### A screen of crystals that contain mercury for a chosen maximum zone-centre phonon frequency without LO shift

We want to find which of 11 crystals that contain mercury has a maximum zone-centre phonon frequency without LO shift of 243 cm⁻¹, within 7 cm⁻¹. We calculate the maximum zone-centre phonon frequency without LO shift for one candidate at a time with Stillinger-Weber in LAMMPS. From earlier calculations, I already know the volume per atom of every candidate:

```
candidate	volume per atom (Å³)
Cd5HgTe3Se3 (Cm)	30.784
Cd2HgSe3 (I-4m2)	27.839
Zn3CdHg2Se6 (Cm)	25.245
CdHg2Te3 (Cm)	33.793
Hg6TeSe2S3 (Cm)	27.384
Zn5HgTe5S (Cm)	27.574
Zn3Hg3Te5Se (P3m1)	29.848
Zn7HgTe2S6 (P3m1)	22.771
Hg5Se2S3 (Cm)	26.276
Zn2HgTe3 (P1)	28.420
Zn2HgSe3 (Imm2)	24.448
```

Among crystals that contain mercury, a larger volume per atom mostly goes with a lower maximum zone-centre phonon frequency without LO shift, according to earlier results. This guides which candidate I pick next.

The first candidate is Zn3CdHg2Se6, and its maximum zone-centre phonon frequency without LO shift is 322 cm⁻¹.

Because the result is too high, we move to a larger volume per atom and choose Zn2HgTe3 (28.420 Å³). Its result is 239 cm⁻¹.

That is close enough to 243 cm⁻¹, and the search ends with this crystal.